## A target elastic constant C13 among crystals that contain boron

Using PBE in VASP 6.6.1, the elastic constant C13 is calculated candidate by candidate until one of the 11 crystals that contain boron comes within 2 GPa of 88 GPa. The table below lists the formation energy of each candidate, taken from earlier calculations.

```
candidate,structure,formation energy (eV/atom)
GaBPN,P3m1,-0.400
BaZn2B2,I4/mmm,0.378
Al2GaBN4,P3m1,-0.859
TaNbB2,P4/mmm,-0.641
AlBN2,P3m1,-0.934
B2TeS2,I4_1md,-0.133
InBSbP,R3m,0.119
B4Sb2AsP,P-42m,0.179
Sc2BN3,I4/mmm,-0.788
AlBSbP,R3m,-0.095
Al2GaB2N5,R3m,-0.791
```

Guided by earlier results for crystals that contain boron, the search assumes that a higher formation energy mostly means a lower elastic constant C13. First in line is AlBSbP, with an elastic constant C13 of 35 GPa. That is too low, so a crystal with a lower formation energy comes next: AlBN2, with -0.934 eV/atom. It gives 107 GPa. By a linear estimate from the last two results, the target corresponds to a formation energy of about -0.713 eV/atom. Among those left, TaNbB2 is nearest with -0.641 eV/atom. It gives 88 GPa. This crystal is the one that was looked for, found after three runs.